At which biaxial strain in the (001) plane does Al3InAs2P2 (Pm) reach a volume per atom of 22.99 Å³, within 0.03 Å³? Runs with GFN1-xTB in tblite answer this. The available settings are 0, +0.8, +1.6 and +2.4 %, and no others can be run.

At 0 % the result is 22.58 Å³. Current result: too low. Because stretching a crystal usually gives it more volume, +0.8 % is the setting to try next. The run gives 22.80 Å³. Straight-line estimate: +1.49 %. Next run at +1.6 %, the nearest available, returns 23.01 Å³. Close enough to the target of 22.99 Å³. Search finished.